Which pressure gives SrHfAl2O6 (R32) a density of 6.913 g/cm³ within 0.008 g/cm³? Runs with PBEsol in Quantum ESPRESSO 7.5 answer this. Calculations can be run at 0, 1.5, 3 and 4.5 GPa and at no other settings.

First run at 0 GPa gives 6.803 g/cm³. The result is too low, and pressure raises the density. The search therefore continues with 1.5 GPa, giving 6.858 g/cm³. A straight line through the last two runs reaches the target at about 3.0 GPa. The nearest available setting, 3 GPa, gives 6.910 g/cm³. That matches 6.913 g/cm³ within tolerance, and the search stops here, after three runs.